Among 10 crystals of space group P-6m2, the search looks for one with a mean nearest-neighbour distance of 1.91 Å (within 0.03 Å). Each candidate is calculated separately with PBE+D3(BJ) in Quantum ESPRESSO 7.5. The following table shows the mean atomic mass of all candidates, known in advance.

| candidate | mean atomic mass (u) |
|---|---|
| ZnIn2SiO6 | 41.91 |
| LiGaSeS | 46.92 |
| CuHgS2 | 82.06 |
| AlB2P3 | 23.59 |
| B2PN | 16.65 |
| AlBN2 | 16.45 |
| Hg6AsP | 163.68 |
| Al4B4As3PN4 | 28.93 |
| Al2B2AsPN2 | 26.19 |
| AlP5N6 | 22.16 |

Among crystals of space group P-6m2, earlier results suggest that a higher mean atomic mass mostly goes with a larger mean nearest-neighbour distance. The search uses this to choose the next candidate.

First, B2PN is calculated. Its mean nearest-neighbour distance is 1.68 Å.

That is below the target. The next candidate therefore has a higher mean atomic mass: ZnIn2SiO6, at 41.91 u, which gives 1.91 Å.

This crystal fits the search, and no further candidates are needed.